## The strain along [100] under uniaxial stress needed for a chosen density in Nb2O5 (C2/m)

Target: a density of 3.603 g/cm³ for Nb2O5 (C2/m), with a tolerance of 0.004 g/cm³. We vary the strain along [100] under uniaxial stress and calculate each case with r2SCAN in the unnamed plane-wave code. Only -0.8, 0, +0.8 and +1.6 % are possible settings for a run here.

The first calculation is at -0.8 %, and it gives 3.657 g/cm³. We are too high at the moment. We know that stretching a crystal usually lowers its density. That points to +0.8 %, which gives 3.603 g/cm³. The result matches 3.603 g/cm³ within the tolerance, which ends the search after two runs.